The question here is which share of Cd replaced by Mg sets the band gap of CdS (wurtzite) to 1.999 eV, within 0.100 eV, and we answer it with r2SCAN+rVV10 calculations in VASP 6.6.1. A relaxation with PBEsol provides the crystal structures used here. Only the settings 0, 16.7, 66.7, 83.3 and 100 % are open to calculation.

We start at 0 % and obtain 1.622 eV. A first result below the target at the outermost setting leaves only one direction open. The search therefore turns to 16.7 % and finds 1.973 eV. This lies within the tolerance of the target, so the search ends.